Finding the number of layers that gives AlCl3 (C2/m) a target ionisation energy

The task is to find the number of layers at which AlCl3 (C2/m) has an ionisation energy of 8.28 eV, to within 0.01 eV. The calculations use r2SCAN+rVV10 in VASP. Before these calculations, the structures had been relaxed with PBE+D3(BJ), which is not the method used for the values here. Only 1, 2, 3 and 5 layers can be chosen as settings for a run.

The first run, at 3 layers, gives 8.16 eV.
That is too low, and from a single run we cannot tell which way to go. A second run at 2 layers gives 8.20 eV.
The direction was right, the step too short. At 1 layer, further on, the result is 8.28 eV.
This is close enough to 8.28 eV, so the search is complete after three runs.